**Which of the crystals that contain hafnium reaches the wanted maximum zone-centre phonon frequency without LO shift**

This section describes a search among 13 crystals that contain hafnium for a maximum zone-centre phonon frequency without LO shift of 757.2 cm⁻¹, within a tolerance of 20.0 cm⁻¹. Each candidate was calculated in turn with MACE-MPA-0+D3(BJ) as implemented in MACE.

The table below gives the bulk modulus for each candidate, as obtained in earlier calculations.

| candidate | bulk modulus (GPa) |
|---|---|
| BaSrHfTiO6 (Pmmm) | 172.1 |
| Sc4ZrHfO10 (Amm2) | 162.2 |
| Hf2SeS3 (Cm) | 41.2 |
| HfTiAl4O10 (Amm2) | 181.1 |
| HfGeSn2O8 (P2/m) | 195.2 |
| SrCaHf2O6 (P4/mmm) | 173.2 |
| Zr2HfSnO8 (C222) | 159.0 |
| HfPtS4 (P2/m) | 49.6 |
| Ba3Hf2SnO9 (P4/mmm) | 155.5 |
| Hf2SiSnO8 (I-4m2) | 206.0 |
| HfSn2S6 (C2/m) | 45.9 |
| Hf3PtSe5S3 (P3m1) | 44.2 |
| ZrHf2S6 (C2/m) | 47.0 |

The choice is guided by earlier results for crystals that contain hafnium: those with a higher bulk modulus mostly also have a higher maximum zone-centre phonon frequency without LO shift.

For the first candidate, Hf3PtSe5S3, the calculation yields a maximum zone-centre phonon frequency without LO shift of 309.9 cm⁻¹. The value lies below the target. A crystal with a higher bulk modulus is therefore next: BaSrHfTiO6, whose bulk modulus is 172.1 GPa. It gives 773.5 cm⁻¹. This crystal is the one we were looking for, and the search ends here.